Finding the share of F replaced by Br that gives NaF (rock salt) a target band gap

We look for the share of F replaced by Br at which NaF (rock salt) has a band gap of 7.1 eV, within 0.1 eV, and run r2SCAN calculations in GPAW to find it. The calculations start from structures already relaxed with PBEsol. Runs exist only at the following settings: 0, 25, 50, 75 and 100 %.

Starting at 25 %, the calculation gives 5.9 eV. Too low, but one run leaves the direction unknown. We therefore run at 50 %, which yields 5.4 eV. The value moves away from the target. We switch direction and run at 0 %, which yields 7.2 eV. This lies within the tolerance, so the search stops.